# Finding the biaxial strain in the (0001) plane that gives AlN (wurtzite) the wanted density

For AlN (wurtzite), the density should come to 3.21 g/cm³, within 0.01 g/cm³, and the task is to find the biaxial strain in the (0001) plane that does this. Calculations are made with r2SCAN in GPAW. Runs are possible only at the following settings: 0, +1, +2 and +3 %.

Starting at 0 %, the calculation gives 3.26 g/cm³. The value so far is too high. Since stretching a crystal usually lowers its density, the next run moves to +2 %, which gives 3.17 g/cm³. The straight line through the two latest points crosses the target at roughly +1.1 %. At +1 %, the nearest setting, the value is 3.21 g/cm³. That is close enough to the target of 3.21 g/cm³, and the search stops after three runs.